The task is to find the pressure at which B6AsN5 (R32) has a density of 2.969 g/cm³, to within 0.010 g/cm³. The answer is sought through rev-vdW-DF2 calculations in VASP 6.6.1. The settings open to calculation are restricted to 0, 1.5, 3 and 4.5 GPa.

A first run at 0 GPa gives 2.853 g/cm³.

The search has so far produced a value that is too low. Because pressure raises the density, it proceeds to 1.5 GPa, where the result is 2.969 g/cm³.

That result lies within the tolerance, and the search is complete.